### Minimum direct gap of InBN2 (P-4m2) as a function of biaxial strain in the (001) plane

The task is to find the biaxial strain in the (001) plane at which InBN2 (P-4m2) has a minimum direct gap of 1.442 eV, within 0.009 eV. The runs use G0W0@PBE in VASP. Structures: relaxed first with PBEsol, a separate method. The set of possible settings is fixed. It consists of -3, -2, -1 and 0 %.

At 0 %, the first run gives 1.544 eV. The first run used a setting at one end of the range. Its result was too high. Only settings on one side remain. The next run uses −1 % and gives 1.494 eV.

From the last two runs, a straight line puts the target at about −2.0 %. At −2 % the value is 1.437 eV. The tolerance is met. The search stops here.